### A crystal with a chosen shear modulus among crystals that contain aluminium

This search covers 11 crystals that contain aluminium. The target shear modulus is 91.82 GPa, within 3.00 GPa. Candidates are calculated one after the other with MACE-MPA-0 in MACE.

Table: mean nearest-neighbour distance for each candidate, from earlier calculations.

| candidate | mean nearest-neighbour distance (Å) |
|---|---|
| Hf3Ta2Al3 (P6_3/mcm) | 2.77 |
| Al2Ga2SnO8 (C2/m) | 1.86 |
| Sc4AlGaAs6 (P3m1) | 2.58 |
| Al5Ni2 (R-3m) | 2.51 |
| Sc6Al2O (Fm-3m) | 2.41 |
| AlGaInSb3 (P-4m2) | 2.72 |
| AlRu2Mo (Heusler) | 2.65 |
| Al3InSe4 (Pm-3m) | 2.80 |
| InAlN2 (P-4m2) | 1.98 |
| V3AlC2 (P6_3/mmc) | 2.13 |
| AlGa3Ag4O8 (P-3m1) | 2.04 |

Guide for the search: in earlier results for crystals that contain aluminium, the shear modulus is mostly lower where the mean nearest-neighbour distance is larger.

Start with Al3InSe4. The run gives 22.40 GPa. Below the target. Next candidate: V3AlC2, with a smaller mean nearest-neighbour distance of 2.13 Å. Result: 131.61 GPa. A linear estimate places the target near a mean nearest-neighbour distance of 2.37 Å. The next candidate is Sc6Al2O (2.41 Å), the closest of those remaining, with a result of 44.87 GPa. Search ended. Based on the results so far and the search rule, the wanted crystal should have a mean nearest-neighbour distance between 2.13 Å and 2.41 Å. No untried candidate lies in this range. The closest result was that of V3AlC2, with 131.61 GPa.